**Finding the pressure that gives GeTe (R3m) a chosen volume per atom**

Which pressure gives GeTe (R3m) a volume per atom of 24.59 Å³? We accept any result within 0.20 Å³. To find out, we run r2SCAN calculations in VASP. Keep in mind that only a few settings are available. They are 0, 1.5, 3, 4.5 and 6 GPa.

Our starting point is 0 GPa. There the calculation gives 27.91 Å³. The current value is too high. Here the physics helps, since pressure lowers the volume per atom. The next setting is therefore 1.5 GPa. It gives 26.75 Å³.

Draw a straight line through the last two runs. It reaches the target at about 4.3 GPa. The nearest available setting is 4.5 GPa, which gives 25.16 Å³. A straight line through the two latest points crosses the target at roughly 5.6 GPa. So we go to 6 GPa, the nearest setting. This gives 24.55 Å³. This result is within the tolerance. No more runs are needed.